Calculations with PBE in Quantum ESPRESSO 7.5 are used to find the strain along [010] under uniaxial stress at which the band gap of Cd2PbS3 (Cc) comes to 1.878 eV, within 0.005 eV. Structural relaxation had been done earlier, with PBEsol. For this question the available settings are -3.6, -2.4, -1.2 and 0 %. No other values can be computed.

The search starts at −3.6 %, with a result of 1.837 eV.

The search began at the edge of the available settings, where the result came out too low. This leaves one direction open, and the run with −1.2 % gives 1.925 eV.

A straight line through the last two runs reaches the target at about −2.5 %. The nearest available setting is −2.4 %, which gives 1.877 eV.

This is within the tolerance of the target, so the search ends after three runs.